We determine, with MEAM calculations in LAMMPS 22 Jul 2025, the biaxial strain in the (001) plane that brings the strain normal to the plane of TiAlNi2 (Heusler) to 2.419 % within 0.200 %. The available settings are limited to -1.6, -0.8, +0.8 and +1.6 %.

A first calculation at +0.8 % gives -1.361 %. The value so far is too low. Since a crystal that is stretched in a plane usually gets thinner across it, the next setting is -0.8 %, which gives 1.293 %. Drawing a straight line through the last two results gives about -1.48 % for the target. We use -1.6 %, the nearest available setting, and obtain 2.365 %. This run is within the tolerance, and the search concludes after three runs.